The question is which of 13 crystals that contain oxygen has a band gap of 2.82 eV, within 0.10 eV. It is answered by calculating the band gap of the candidates one by one, with LDA in FLEUR MaX-R8.1. The structures were not relaxed in these calculations. They had already been relaxed with PBEsol. The table below gives the known mean atomic mass of all candidates.

```
candidate                  mean atomic mass (u)
Ba2SnPbO6 (P4/mmm)                         69.7
Ca2ZrHfO6 (Fm-3m)                          44.6
MgZn3O4 (Cm)                               35.6
NaNbO3 (cubic perovskite)                  32.8
CaO (rock salt)                            28.0
LiWO3 (cubic perovskite)                   47.8
NaLaTi2O6 (Fm-3m)                          35.4
Bi4PBrO4 (C2/m)                           101.1
Al3GaO6 (R3)                               24.7
HfTi2O6 (I4/mmm)                           41.1
Sr2CuSbO6 (Fm-3m)                          45.7
SrTiSnPbO6 (Pmmm)                          55.7
CuAuO2 (R-3m)                              73.1
```

Earlier results for crystals that contain oxygen show that those with a higher mean atomic mass mostly have a smaller band gap. This is used to guide the choice of the next candidate. The search is started with Sr2CuSbO6. Its band gap comes out as 0.00 eV. The value is too low. The next candidate is therefore Al3GaO6, whose mean atomic mass of 24.7 u is lower, and 4.77 eV is found for it. A straight line through the last two results puts the target at a mean atomic mass of about 33.3 u. Of the remaining candidates, NaNbO3 comes nearest, with 32.8 u, and gives 1.61 eV. If a straight line is drawn through the last two results, the target is expected at a mean atomic mass of about 29.7 u. The closest candidate left is CaO (28.0 u), for which 3.47 eV is obtained. The search ends without a match. From the results obtained so far and the rule used to guide the search, the wanted crystal is expected to have a mean atomic mass between 28.0 u and 32.8 u, but none of the untried candidates falls in that range. The closest result, 3.47 eV, was obtained for CaO.